To see where the minimum direct gap of SiGe (R-3m) comes to 0.22 eV within 0.02 eV, I varied the biaxial strain in the (0001) plane and calculated each case with PBEsol in GPAW. Any run I do has to be at one of -0.75, 0, +0.75 and +1.5 %, as no other settings are possible.

My first run, at +0.75 %, gave 0.38 eV. Since the value was too high and one run says nothing about the direction, I checked 0 % too and found 0.46 eV. The last step went the wrong way, so I tried +1.5 % on the other side. It gave 0.21 eV. Close enough to the target, so I stopped here. From an interpolation between the runs, I'd put the point of exactly 0.22 eV at roughly +1.456 %.